For MgP4 (P2_1/c), we look for the share of P replaced by As that brings the median optical transition energy to 5.250 eV, within 0.050 eV. Each setting is calculated with r2SCAN (shifted to the r2SCANh gap), using VASP. Only the following settings can be run: 0, 12.5, 50, 75 and 100 %.

Starting at 100 %, the value comes out as 4.409 eV. Next run: 75 %, which gives 4.635 eV. It was chosen because the first run used a setting at one end of the range and gave too low a value, so all remaining candidates lie on one side. From the last two results, a straight line meets the target at roughly 7 %. The run at 12.5 %, the closest available, gives 5.277 eV. With this, the target 5.250 eV is met within the tolerance. The search is complete.